Which of these 12 crystals that contain oxygen reaches a band gap of 2.06 eV, within 0.20 eV? Candidates are calculated singly with PBE+D3(BJ) in CP2K 2026.2. Below, formation energy for each candidate, taken from earlier calculations.

| candidate | structure | formation energy (eV/atom) |
|---|---|---|
| LaLuO3 | P3m1 | -3.448 |
| GeSnO4 | I4_1md | -1.529 |
| Bi4S3O3 | C2 | -0.752 |
| SnSiO4 | I4_1md | -1.983 |
| LuAl2GaO6 | R3 | -2.822 |
| MgCd4O5 | R3m | -1.294 |
| Na2LiN3O6 | Imm2 | -0.911 |
| GeO2 | C222_1 | -1.465 |
| CdSn3O4 | P4mm | -1.117 |
| BaSrO20 | P422 | -0.414 |
| GaAuO2 | P4mm | -0.359 |
| HgBiO2 | R-3m | -0.602 |

For crystals that contain oxygen, earlier results show that those with a higher formation energy mostly have a smaller band gap, so the choice follows formation energy.

The search begins with LaLuO3, giving 4.11 eV. Too high, so the next pick has a higher formation energy: SnSiO4, -1.983 eV/atom, giving 2.06 eV. This is the crystal sought, found after two runs.